Target change in volume per atom for MoSi2 (I4/mmm): search over pressure

Using GPAW with PBEsol, we vary the pressure for MoSi2 (I4/mmm) until its change in volume per atom comes to -0.696 %, within 0.090 %. Only the settings 1.5, 3, 4.5 and 6 GPa can be computed, and the search is restricted to them.

We start at 4.5 GPa and obtain -1.961 %. The result falls short of the target. To find the direction, we run at 6 GPa and obtain -2.571 %. A linear estimate from the last two runs puts the target near 1.4 GPa. We run at 1.5 GPa, the closest available setting, and obtain -0.677 %. This is within the tolerance, so the search stops here.

All runs so far are collected below in the order they were carried out.

```
pressure (GPa)  change in volume (%)
4.5                           -1.961
6                             -2.571
1.5                           -0.677
```